For Cu3BiS3 (P2_12_12_1), a minimum direct gap of 0.544 eV is wanted, within 0.010 eV. The biaxial strain in the (100) plane that gives it is found from PBE calculations in VASP. Only the settings -3.6, -2.4, -1.2 and 0 % are available for runs.

A first run at 0 % gives 0.651 eV. Too high a value was returned by the first run. That run had been made at an extreme setting. For this reason the remaining candidates all lie on one side, and -1.2 % is taken next. The result is 0.541 eV.

The target of 0.544 eV is therefore reached within the tolerance. The search stops here. For exactly 0.544 eV, about -1.17 % would be needed. This is found by interpolation between the runs.